Our task is to find the share of Te replaced by Se at which PdTe2 (Pa-3) has a density of 8.41 g/cm³, within 0.04 g/cm³. We shall do this by running PET-OMAD-S calculations in UPET. Only the following settings are available for the runs: 0, 37.5, 50, 87.5 and 100 %.

At 50 %, the first run comes out at 8.06 g/cm³.

That is too low, and a single run cannot tell us which way to go, so we make a second run at 0 %. It gives 8.40 g/cm³. This is near enough to 8.41 g/cm³, so we stop after two runs.